### Which share of Ga replaced by In gives Al4Ga3As6P (Cm) the wanted formation energy

Which share of Ga replaced by In puts the formation energy of Al4Ga3As6P (Cm) at -0.4592 eV/atom, allowing 0.0030 eV/atom either way? Runs with PBE in SIESTA 5.4.2 provide the answer. The calculations could be run only at 0, 33.3, 66.7 and 100 %.

At 100 %, the first calculation yields -0.3968 eV/atom. The first run sat at one end of the range of settings, and its result came out too high. That leaves settings on one side only. The next run, at 33.3 %, gives -0.4332 eV/atom. The change went the right way without arriving. So the next run moves on to 0 %. It returns -0.4577 eV/atom. This result is close enough to the target of -0.4592 eV/atom. The search is over after three runs.